### Mean nearest-neighbour distance of CdTe (zinc blende) as a function of strain along [001] under uniaxial stress

Question: at which strain along [001] under uniaxial stress does the mean nearest-neighbour distance of CdTe (zinc blende) reach 2.8430 Å, within 0.0004 Å? The answer is obtained from rSCAN calculations in VASP. Calculations are available only at 0, +1.2, +2.4 and +3.6 %.

The search begins at 0 % with a result of 2.8408 Å. The result is too low. The next setting, +2.4 %, was taken on the side indicated by the fact that stretching a crystal usually moves its atoms apart. It gave 2.8461 Å. By a linear estimate from the two latest runs, the target lies at about +1.0 %. The run is made at +1.2 %, the nearest possible setting, and gives 2.8432 Å. This meets the target within the tolerance. No further runs were made.